Which of the bismuth-doped crystals has the wanted change in volume per atom

The question is this. Which of 11 bismuth-doped crystals has a change in volume per atom of 4.839 %, within 0.200 %? The change in volume per atom is calculated for one candidate at a time, with PBEsol in the unnamed code.

The distance to the site's neighbours of each candidate is known from earlier calculations. The values are listed below.

```
candidate,crystal structure,defect,mean distance to neighbours (Å)
In3Au2Sn,R3m,"Bi-doped, cell of 24 atoms",2.92
CoSn2,I4/mcm,"Bi-doped, cell of 24 atoms",3.16
ZnCd3HgSe5,Cm,"Bi-doped, cell of 40 atoms",2.78
CdS,wurtzite,"Bi-doped, cell of 36 atoms",2.80
MgTe,R3m,"Bi-doped, cell of 42 atoms",2.87
K2GeSnSb2,P3m1,"Bi-doped, cell of 48 atoms",2.94
Ti3MoCN3,Amm2,"Bi-doped, cell of 32 atoms",2.29
Hg2SeS,P3m1,"Bi-doped, cell of 32 atoms",2.78
YScSi2O7,C2,"Bi-doped, cell of 33 atoms",2.08
MgCd2Hg2Te5,I-4m2,"Bi-doped, cell of 30 atoms",2.81
CoNi2S4,spinel,"Bi-doped, cell of 28 atoms",2.56
```

For bismuth-doped crystals, earlier results indicate that the distance to the site's neighbours and the change in volume per atom tend to move in opposite directions. This informs which candidate to try.

The first candidate is Bi-doped Hg2SeS. Its change in volume per atom comes out as 2.409 %.

This is too low. The next candidate should have a smaller distance to the site's neighbours. We take Bi-doped Ti3MoCN3, with a distance to the site's neighbours of 2.29 Å. It gives 4.124 %.

A straight line through the last two results puts the target at a distance to the site's neighbours of about 2.09 Å. Of the remaining candidates, Bi-doped YScSi2O7 comes nearest, at 2.08 Å. It gives 4.725 %.

With this result the target is met. The search ends here.